At which strain along [0001] under uniaxial stress does the volume per atom of NbN (NiAs type) reach 10.72 Å³, within 0.01 Å³? PBE calculations in Quantum ESPRESSO answer this. The answer is limited to the computed settings, which are -1, 0, +1 and +2 %.

The search begins at +2 % with a result of 10.85 Å³. The value so far is too high. Since stretching a crystal usually gives it more volume, the next run uses +1 %, which gives 10.78 Å³.

A straight line through the last two runs reaches the target at about +0.1 %. The nearest available setting, 0 %, gives 10.72 Å³. With this run the target of 10.72 Å³ is reached within the tolerance, after three runs in all.